## BaS (rock salt): locating a target maximum zone-centre phonon frequency without LO shift as a function of biaxial strain in the (111) plane

This search addresses the biaxial strain in the (111) plane at which BaS (rock salt) attains a maximum zone-centre phonon frequency without LO shift of 146.8 cm⁻¹ (tolerance 0.6 cm⁻¹), using Quantum ESPRESSO at the PBEsol level. Only the settings -1.5, -0.75, 0, +0.75 and +1.5 % were accessible to the calculations.

The first run, at +0.75 %, gives 144.7 cm⁻¹. Being too low, this value is followed by a second run at -0.75 %, which is needed to determine the direction of change and gives 150.7 cm⁻¹. The target is estimated at roughly +0.22 % by a straight line through the last two points. The calculation is performed at the nearest available setting, 0 %, giving 147.0 cm⁻¹. This result is within the tolerance, so the search was concluded.